Which crystal, of 12 crystals that contain palladium, reaches a mean nearest-neighbour distance of 2.072 Å, within 0.030 Å? Candidates are calculated singly with r2SCAN in VASP. Each candidate's mean atomic mass, known beforehand, is given below.

| candidate | mean atomic mass (u) |
|---|---|
| MnFeNi3Pd3 (P4mm) | 75.8 |
| In3Pd8Sn (P-6m2) | 109.5 |
| In2Pd (antifluorite) | 112.0 |
| PdPtSiGe (Pmc2_1) | 100.6 |
| Ni2Pd5Si2Ge2 (P3m1) | 77.4 |
| Li2PdI6 (I4/mmm) | 98.0 |
| InAuPdBi (F-43m) | 156.8 |
| AgPd2Sn (P-6m2) | 109.9 |
| Li3PdOs3O8 (R-3m) | 55.1 |
| LiAuPd2 (Heusler) | 104.2 |
| SrPdS2O (Cmcm) | 54.8 |
| CoPdSbAs (Pmm2) | 90.5 |

Among crystals that contain palladium, a higher mean atomic mass has mostly gone with a larger mean nearest-neighbour distance in earlier results. The choice follows this trend.

The search starts with PdPtSiGe, which gives 2.460 Å. Too high. Next comes Li3PdOs3O8, with a lower mean atomic mass of 55.1 u. Result: 2.091 Å. The result lies within the tolerance, so this is the crystal being sought.